## Reaching a target minimum direct gap for SiCO4 (P2) by adjusting the biaxial strain in the (001) plane

In this example we search for a value of the biaxial strain in the (001) plane. At that value, the minimum direct gap of SiCO4 (P2) should be 6.225 eV, give or take 0.040 eV. We use PBEsol in the unnamed code for every run. Keep in mind that only a few settings are available. They are 0, +1.5, +3 and +4.5 %.

At +4.5 %, the first calculation yields 5.907 eV. A result that is too low at the outermost setting leaves only one direction open. The subsequent run therefore used +1.5 %, for which the value was 6.305 eV. One result is above the target and one is below. They come from +1.5 % and +4.5 %. So we run at +3 %, between them, and obtain 6.115 eV. We are left with two neighbouring settings, +1.5 % and +3 %. Their results enclose the target, 6.225 eV. Still, neither is close enough. The best we have is +1.5 %, which gives 6.305 eV. A linear estimate puts the target at about +2.1 %.